The aim is to find, among 10 crystals that contain lithium, one with a volume per atom of 24.848 Å³ to within 0.500 Å³. I compute the volume per atom for one candidate at a time using SCAN in VASP.

I use the known mean atomic mass of the candidates, given below, to guide the search.

```
candidate       structure  mean atomic mass (u)
LiMgN        half-Heusler                  15.1
LiInSn       half-Heusler                  80.2
Li6SeC              P-6m2                  16.6
LiMgAs       half-Heusler                  35.4
Li2CdSi             P-6m2                  38.6
LiMgP        half-Heusler                  20.7
Sr2Li2Mg2O5         P-3m1                  28.9
LiAl                Fd-3m                  17.0
LiBr            rock salt                  43.4
Li3La          Cu3Au type                  39.9
```

I guide the selection by a trend seen in earlier results for crystals that contain lithium: a higher mean atomic mass mostly comes with a larger volume per atom. The first candidate is Li2CdSi, for which I obtain 17.998 Å³. The value lies below the target, so I select LiBr, with a higher mean atomic mass of 43.4 u. I find 20.205 Å³. The result falls short of the target. I therefore choose LiInSn, whose mean atomic mass is higher at 80.2 u, and obtain 24.876 Å³. The value agrees with 24.848 Å³ within the tolerance, so this crystal is the answer to the search.